Target: an electron affinity of 2.118 eV, within 0.100 eV. The candidates are 14 films with (11-20) faces. Their electron affinity is calculated one by one with r2SCAN in the unnamed plane-wave code. Relaxation of the structures was done first, with PBE.

Earlier calculations give the band gap of each candidate. The table lists them.

```
candidate           crystal structure             film  band gap (eV)
RbScO2(11-20)                P6_3/mmc            8.2 Å           2.39
AlBAs2(11-20)                     R3m            9.3 Å           0.68
AlInO3(11-20)                     R3m            8.2 Å           1.94
In4P3N(11-20)                     R3m            8.1 Å           1.05
MgZnCdO3(11-20)                  P3m1            9.4 Å           1.21
GeSn(11-20)                      R-3m  8.8 Å, H-capped           0.46
KSbO3(11-20)                      R-3            5.5 Å           2.96
LaAgO2(11-20)                P6_3/mmc            3.8 Å           3.12
GeSn4C3(11-20)                    R3m            7.5 Å           0.56
AlAgTe2(11-20)                   R-3m            8.2 Å           2.46
GaInAsN(11-20)                    R3m            7.4 Å           0.26
In5As4N(11-20)                    R3m            6.3 Å           0.69
Y2Ni2BiSb(11-20)                  R3m            9.1 Å           0.18
Si3Ge2Sn2C3(11-20)                R3m            3.6 Å           0.91
```

Earlier results for films with (11-20) faces show a trend. Those with a larger band gap mostly have a smaller electron affinity. This guides the choice. The rule applies only to films with (11-20) faces.

First candidate: In4P3N(11-20). The calculation gives 4.454 eV. The result is too high. Next comes LaAgO2(11-20), with a larger band gap of 3.12 eV. Its value is 1.748 eV. Linear estimate: the target lies at a band gap of about 2.84 eV. Among those left, KSbO3(11-20) is closest, with 2.96 eV. It gives 3.474 eV. In total, three runs were made. None produced the wanted crystal. Judging by the results and the guiding rule, the band gap sought lies between 2.96 eV and 3.12 eV. No remaining candidate has a band gap in that span. The closest value, 1.748 eV, belongs to LaAgO2(11-20).